The task is to find the strain along [1-100] under uniaxial stress at which BaSrMg4Bi4 (P-3m1) has a volume per atom of 33.632 Å³, within 0.030 Å³. I use PBE calculations in VASP for it. I can run the calculations at -1.2, 0, +1.2 and +2.4 % and at no other settings.

At 0 %, the first run comes out at 33.834 Å³.

The value so far is too high. Since stretching a crystal usually gives it more volume, I move to -1.2 %, which gives 33.636 Å³. This meets the target 33.632 Å³ within the tolerance, so no further runs are needed.